The question is which pressure brings the density of PtS (P4_2/mmc) to 10.703 g/cm³, within 0.040 g/cm³. Calculations with PET-OMAD-S in UPET answer it. The available settings are 0, 2.5, 5, 7.5 and 10 GPa. No others can be run.

At 7.5 GPa, the first result is 10.908 g/cm³. The value so far is too high. It is known that pressure raises the density. This points to 5 GPa. The run there gave 10.714 g/cm³. This is within the tolerance. The search ends.